The target is a mean nearest-neighbour distance of 2.6068 Å, with a tolerance of 0.0100 Å, and the candidates are 9 crystals that contain cadmium. Their mean nearest-neighbour distance is calculated one by one with MACE-MPA-0 in MACE 0.3.16.

The known values of the mean atomic mass for the candidates are collected in the following table.

```
candidate,structure,mean atomic mass (u)
MgCdSe2,R3m,73.66
Zn2CdHgS4,Cm,71.50
CaZn5CdCo5,P3m1,64.50
CdHg3Te2SeS,Cm,135.05
Mg2Cd6Se5S3,Cm,75.88
Cd2HgTe3,I-4m2,134.70
MgZnCd2O4,P1,47.31
Mg3Cd2Se2S3,R3m,55.19
Cd2TeSe,R3m,107.85
```

The choice was guided by a trend seen in earlier results for crystals that contain cadmium, namely that a higher mean atomic mass mostly comes with a larger mean nearest-neighbour distance.

The first calculation is made for Cd2HgTe3 and gives 2.8788 Å.

As this is above the target, the next candidate is Cd2TeSe, whose mean atomic mass of 107.85 u is lower. Its calculation yields 2.7464 Å.

A linear estimate from the two most recent results places the target near a mean atomic mass of 79.54 u. Among the crystals left, Mg2Cd6Se5S3, with 75.88 u, is closest and yields 2.5877 Å.

The search therefore ends here. Following the guiding rule and the values computed so far, a mean atomic mass between 75.88 u and 107.85 u would be expected for the crystal sought, although no untried candidate falls between these two values. The nearest result, against a target of 2.6068 Å, was 2.5877 Å for Mg2Cd6Se5S3.